### Screening films that contain silicon for a target ionisation energy

There are 9 films that contain silicon. We need one with an ionisation energy of 8.32 eV within 0.10 eV. Each candidate is run separately with PBE in Quantum ESPRESSO 7.5. From earlier calculations, the mean nearest-neighbour distance of every candidate is known. It is listed below.

```json
[
  {"candidate": "TaSi2BiO8(100)", "crystal structure": "I-4m2", "film": "10.3 Å", "mean nearest-neighbour distance (Å)": 1.74},
  {"candidate": "Si2GeN4(010)", "crystal structure": "P2_1/m", "film": "7.5 Å", "mean nearest-neighbour distance (Å)": 1.72},
  {"candidate": "CdSiO3(100)", "crystal structure": "C2/m", "film": "20.2 Å", "mean nearest-neighbour distance (Å)": 1.76},
  {"candidate": "In2Si2O7(110)", "crystal structure": "C2/m", "film": "10.5 Å", "mean nearest-neighbour distance (Å)": 1.73},
  {"candidate": "TiSiO4(010)", "crystal structure": "Cmmm", "film": "12.7 Å", "mean nearest-neighbour distance (Å)": 1.82},
  {"candidate": "SiGeO4(110)", "crystal structure": "C222_1", "film": "10.2 Å", "mean nearest-neighbour distance (Å)": 1.67},
  {"candidate": "Ge2SiN4(010)", "crystal structure": "P2_1/m", "film": "4.6 Å", "mean nearest-neighbour distance (Å)": 1.74},
  {"candidate": "TiSiC2(10-10)", "crystal structure": "P6_3mc", "film": "5.6 Å", "mean nearest-neighbour distance (Å)": 1.90},
  {"candidate": "HfSiC2(11-20)", "crystal structure": "R3m", "film": "8.3 Å", "mean nearest-neighbour distance (Å)": 1.94}
]
```

The choice follows a trend seen in earlier results. For films that contain silicon, those with a larger mean nearest-neighbour distance mostly have a lower ionisation energy.

TiSiO4(010) is calculated first and gives 7.65 eV. Below target. Next candidate: CdSiO3(100), whose mean nearest-neighbour distance is smaller at 1.76 Å. Result: 6.95 eV. CdSiO3(100) went the wrong way. So the mean nearest-neighbour distance is not all that counts. We go on. We're under the target, so the next candidate should have a smaller mean nearest-neighbour distance. Si2GeN4(010) has 1.72 Å, and it comes out at 5.83 eV. The result for Si2GeN4(010) moved away from the target, against the rule of thumb. The mean nearest-neighbour distance does not decide alone. The search continues. Because the last result is too low, the search moves to a crystal with a smaller mean nearest-neighbour distance, namely SiGeO4(110) (1.67 Å). The result is 8.34 eV. That matches the target of 8.32 eV. This is the crystal sought.